Which of 11 films with (10-10) faces has an ionisation energy of 5.203 eV, within 0.090 eV? This was determined by calculating the ionisation energy of one candidate at a time in VASP 6.6.1 with r2SCAN+rVV10. The structures used were not relaxed with the present method but had been relaxed earlier with PBE. From earlier calculations, band gap is available for every candidate and is given in the table below.

```json
[
  {"candidate": "Y2Sc4Al3N9(10-10)", "crystal structure": "–", "film": "8 Å, Y at the surface", "band gap (eV)": 0.6},
  {"candidate": "AlN(10-10)", "crystal structure": "P6_3/mmc", "film": "14.3 Å", "band gap (eV)": 2.1},
  {"candidate": "GaN(10-10)", "crystal structure": "wurtzite", "film": "8.4 Å", "band gap (eV)": 1.8},
  {"candidate": "InP(10-10)", "crystal structure": "wurtzite", "film": "14.6 Å", "band gap (eV)": 1.2},
  {"candidate": "SiGe3(10-10)", "crystal structure": "P6_3mc", "film": "13.9 Å, H-capped", "band gap (eV)": 0.8},
  {"candidate": "Sc2AlN3(10-10)", "crystal structure": "–", "film": "8 Å, Sc at the surface", "band gap (eV)": 1.0},
  {"candidate": "MgS(10-10)", "crystal structure": "P6_3mc", "film": "7.0 Å", "band gap (eV)": 3.3},
  {"candidate": "Sc4Al3Ga2N9(10-10)", "crystal structure": "–", "film": "8 Å, Ga at the surface", "band gap (eV)": 0.2},
  {"candidate": "SiC(10-10)", "crystal structure": "wurtzite", "film": "10.7 Å, H-capped", "band gap (eV)": 3.1},
  {"candidate": "CdTe(10-10)", "crystal structure": "wurtzite", "film": "8.1 Å", "band gap (eV)": 1.7},
  {"candidate": "Lu2Sc4Al3N9(10-10)", "crystal structure": "–", "film": "8 Å, Lu at the surface", "band gap (eV)": 0.7}
]
```

Among films with (10-10) faces, band gap and ionisation energy mostly rise together according to earlier results. This trend was used to pick the next candidate. The first candidate is Sc2AlN3(10-10), for which an ionisation energy of 4.055 eV is obtained. This is too low, so a crystal with a larger band gap is taken next: AlN(10-10), with a band gap of 2.1 eV. It gives 4.806 eV. To bring the result up, SiC(10-10) was tried, having a larger band gap of 3.1 eV. It gives 5.155 eV. The search therefore stops here, since this is the crystal that was sought.